# Biaxial strain in the (100) plane as a control on the mean nearest-neighbour distance of SrAl4 (I4/mmm)

Using LDA in GPAW 26.7.0, the biaxial strain in the (100) plane is varied until the mean nearest-neighbour distance of SrAl4 (I4/mmm) lies within 0.002 Å of 2.740 Å. Only the settings -0.8, 0, +0.8 and +1.6 % were available for the runs.

At +0.8 %, the first run yields 2.763 Å.

The value so far is too high. Since stretching a crystal usually moves its atoms apart, the next setting is 0 %, which gives 2.754 Å.

The last two runs, joined by a straight line, point to about -1.24 %. The run is made at -0.8 %, the nearest available setting, with a result of 2.741 Å.

Here the target of 2.740 Å is met within the tolerance, after three runs in total.

Below, the runs are collected in the order in which they were performed.

| strain (%) | mean nearest-neighbour distance (Å) |
|---|---|
| 0.8 | 2.763 |
| 0 | 2.754 |
| -0.8 | 2.741 |